**The strain along [110] under uniaxial stress needed for a set volume per atom of MnAlFe2 (Heusler)**

Search over strain along [110] under uniaxial stress for MnAlFe2 (Heusler), target volume per atom 11.001 Å³ within 0.010 Å³, using PBEsol in VASP. Settings other than 0, +0.8, +1.6 and +2.4 % cannot be run.

Run 1, at +1.6 %, gives 11.080 Å³. Because stretching a crystal usually gives it more volume and the current value is too high, 0 % is tried next. It gives 10.980 Å³. Target bracketed by 0 % and +1.6 %. Run at +0.8 %, between them: 11.029 Å³. 0 % and +0.8 % are neighbouring settings, and the target of 11.001 Å³ falls between their results, yet neither result is within tolerance. The search ends without a match. The closest result is 10.980 Å³, for 0 %. Linear interpolation puts the target at about +0.34 %.